Worked example: which of the crystals that contain molybdenum has the wanted Young's modulus

Our target is a Young's modulus of 189 GPa, with a tolerance of 10 GPa. The candidates are 14 crystals that contain molybdenum. We compute their Young's moduli one by one with PET-MAD-S 1.6 in UPET.

For each candidate, the formation energy is known from earlier work. We list them here.

```
candidate,formation energy (eV/atom)
WMoSi4 (Cmme),-0.3890
NbMo3 (Immm),-0.0630
Ta2MoN3 (P-6m2),-1.0133
Zr3Mo3Bi2 (R32),-0.0112
TaMo2CN2 (P-6m2),-0.6811
TiMoN2 (R3m),-0.9427
W2MoSi3Ge3 (I4mm),-0.1371
WMoSi3Ge (Amm2),-0.2659
HfTiMoSi6 (P2),-0.4376
TaMo5 (P2/m),-0.0560
TiMoN (I-4m2),-0.9612
TiMoN2 (Imm2),-1.2359
TaMo2 (Fmmm),-0.0708
WMo2N3 (C2/m),-0.4469
```

Earlier results give us a guide for crystals that contain molybdenum. In them, the formation energy and the Young's modulus mostly move in opposite directions. So a higher formation energy points to a lower Young's modulus. We start with Ta2MoN3. The calculation gives 415 GPa. We are above the target. We therefore move to a higher formation energy. The candidate WMoSi3Ge has -0.2659 eV/atom and gives 379 GPa. That value is too high. A higher formation energy should help, so we try TaMo5 (-0.0560 eV/atom). The result is 240 GPa. Too high. Next comes Zr3Mo3Bi2, with a higher formation energy of -0.0112 eV/atom. It yields 185 GPa. The tolerance is met. We have found the crystal after four runs.